## Matching a target volume per atom within a set of crystals of space group Cmmm

Among 11 crystals of space group Cmmm, we look for one whose volume per atom comes to 23.643 Å³, with a tolerance of 0.500 Å³. We compute the volume per atom candidate by candidate, using PBEsol in GPAW. For every candidate, the mean atomic mass is already known. The table shows these values.

| candidate | mean atomic mass (u) |
|---|---|
| YCo2Ir3 | 130.6 |
| GaIn3Te4 | 115.6 |
| Hg4TeSe3 | 145.9 |
| NaMnH4 | 13.7 |
| SrCu2O3 | 43.8 |
| WMoSi4 | 65.4 |
| Ta3BeGa | 124.3 |
| TiSnS2O2 | 43.8 |
| SiPbN2F2 | 50.2 |
| InSbS4 | 60.8 |
| Cd2PbS3 | 88.0 |

To choose the next candidate, I rely on earlier results for crystals of space group Cmmm: those with a higher mean atomic mass mostly have a larger volume per atom.

The first candidate is YCo2Ir3, and its volume per atom is 15.203 Å³. This is below the target, so we pick a crystal with a higher mean atomic mass next: Hg4TeSe3, with a mean atomic mass of 145.9 u. It gives 23.982 Å³. That is close enough to 23.643 Å³, and the search ends with this crystal.